This search covers 12 crystals of space group I4/mmm that contain bromine. The aim is an elastic constant C11 of 58 GPa, within 1 GPa, calculated with PET-MAD-S 1.6 in UPET, one crystal after another. Earlier calculations supply the formation energy of the candidates. They appear in the following table.

```json
[
  {"candidate": "ZnCd2Br4F2", "formation energy (eV/atom)": -1.4234},
  {"candidate": "Li4AgBr5", "formation energy (eV/atom)": -1.5791},
  {"candidate": "Li3AuBr4", "formation energy (eV/atom)": -1.3531},
  {"candidate": "Na4MgTe2Br2", "formation energy (eV/atom)": -1.3327},
  {"candidate": "K3Na2Br5", "formation energy (eV/atom)": -1.9848},
  {"candidate": "Na4LiBr5", "formation energy (eV/atom)": -1.8807},
  {"candidate": "Zn3Br4F2", "formation energy (eV/atom)": -1.4382},
  {"candidate": "Zn2CdBr4F2", "formation energy (eV/atom)": -1.4560},
  {"candidate": "Ca3Br4F2", "formation energy (eV/atom)": -2.8266},
  {"candidate": "Cu3Br4F2", "formation energy (eV/atom)": -0.8462},
  {"candidate": "K2Na3Br5", "formation energy (eV/atom)": -1.9533},
  {"candidate": "Cd3Br4F2", "formation energy (eV/atom)": -1.4422}
]
```

The choice follows a trend from earlier results: in crystals of space group I4/mmm that contain bromine, the formation energy and elastic constant C11 mostly rise together, so a higher formation energy points to a higher elastic constant C11.

We begin the search at Ca3Br4F2, which yields 35 GPa. That is too low, so we move to a crystal with a higher formation energy: Na4LiBr5, at -1.8807 eV/atom. It gives 40 GPa. The result lies below the target. Next is Na4MgTe2Br2, whose formation energy is higher (-1.3327 eV/atom), and it yields 58 GPa. This crystal fits 58 GPa, so the search closes after three runs.